### Volume per atom among crystals that contain indium

The task is to find, among 11 crystals that contain indium, a crystal whose volume per atom is 11.86 Å³ to within 0.70 Å³. The volume per atom is computed with PBEsol in VASP 6.6.1, one crystal after another. The following table gives the known mean atomic mass of each candidate.

\begin{tabular}{lr}
\hline
candidate & mean atomic mass (u) \\
\hline
InPO4 (Cmcm) & 35.0 \\
InFe6Si (R-3m) & 59.7 \\
GaInBiP (Cm) & 106.1 \\
Zn2Al3InO8 (R-3m) & 32.5 \\
In2Se3 (Imm2) & 93.3 \\
Ga6InSb7 (Imm2) & 99.0 \\
InBiOF5 (C2/m) & 54.3 \\
YGaIn2N4 (I-4) & 55.5 \\
Al2GaInSbAs3 (P2\_1) & 73.1 \\
Sc2In (P6\_3/mmc) & 68.2 \\
GaIn4Sb2As3 (Cm) & 99.7 \\
\hline
\end{tabular}

Among crystals that contain indium, a higher mean atomic mass has so far mostly gone with a larger volume per atom. This guides the choice of the next candidate.

1. Our first candidate, GaInBiP, gives 28.06 Å³.
2. The value exceeds the target, so InBiOF5, with a lower mean atomic mass of 54.3 u, comes next and gives 14.63 Å³.
3. Drawing a straight line through the last two results, we expect the target at a mean atomic mass of roughly 43.6 u. We take InPO4 (35.0 u) and obtain 12.21 Å³.

This is the crystal that meets the target of 11.86 Å³, so the search is complete.